The pressure at which the lattice parameter c of Ge6TeSe5 (C2/m) attains 11.1636 Å, to within 0.0300 Å, is to be determined. For this purpose, calculations are carried out with r2SCAN using VASP. The settings open to calculation are restricted to 0, 2, 4 and 8 GPa.

A first calculation is made at 0 GPa, giving 11.5524 Å. The value obtained so far is too high. Since pressure usually shortens the lattice parameters, the next run is made at 4 GPa, which gives 11.1459 Å. With this result the target of 11.1636 Å is reached within the tolerance, and the search is ended. Interpolation between the runs places the exact value of 11.1636 Å at about 3.83 GPa.